### Searching crystals of space group Fm-3m for a chosen Debye temperature

Task: among 14 crystals of space group Fm-3m, find one whose Debye temperature is 535.4 K, within 10.0 K. The Debye temperature comes from PET-OMAD-S calculations in UPET, done one at a time.

Previous calculations provide the mean nearest-neighbour distance for all candidates:

| candidate | mean nearest-neighbour distance (Å) |
|---|---|
| Mg6SiTe2C | 2.4485 |
| Ta3V | 2.7818 |
| Sr6TiO8 | 2.2749 |
| NaTl2RhF6 | 2.2126 |
| La6AlInN2 | 2.7510 |
| Nb3V | 2.7749 |
| Ba2TiSnO6 | 2.1608 |
| Sr6ZrO8 | 2.3382 |
| RbKMg2F6 | 2.1808 |
| K2TaPO6 | 1.9503 |
| Cs2SeBr6 | 2.8422 |
| NbW3 | 2.7549 |
| Sr6BiAsN2 | 2.7650 |
| Sr6HfO8 | 2.3285 |

For crystals of space group Fm-3m, earlier results show that the Debye temperature is mostly lower where the mean nearest-neighbour distance is larger. This helps in choosing which candidate to try.

First comes NbW3, with a Debye temperature of 321.6 K. That is too low, so the next candidate has a smaller mean nearest-neighbour distance: Sr6ZrO8, with 2.3382 Å. It gives 432.9 K. A straight line through the last two results puts the target at a mean nearest-neighbour distance of about 1.9544 Å. Of the remaining candidates, K2TaPO6 comes nearest, with 1.9503 Å, and gives 754.6 K. By a linear estimate from the last two results, the target lies near a mean nearest-neighbour distance of 2.2146 Å. The closest candidate left is NaTl2RhF6 (2.2126 Å). It gives 215.2 K. A linear estimate through the last two points gives a mean nearest-neighbour distance of about 2.0569 Å. The nearest candidate still untried is Ba2TiSnO6, at 2.1608 Å, and it gives 534.7 K. This is the crystal the search was aiming for.